This search seeks the share of Se replaced by Te for which the mean nearest-neighbour distance of SrSe (rock salt) equals 3.25 Å within 0.01 Å. All runs are PET-OMAD-S calculations in UPET 0.3.1. Only the settings 0, 25, 50, 75 and 100 % are available for calculation.

Run 1 is at 0 % and gives 3.10 Å. At the starting setting, which lies at one end of the range, the value came out too low. All remaining candidates lie on one side of this setting. Of these, 25 % was run next. Its result is 3.16 Å. The change was in the right direction but too small. A run further on, at 75 %, gives 3.25 Å. The deviation from 3.25 Å is within the tolerance. In total, the search took three runs.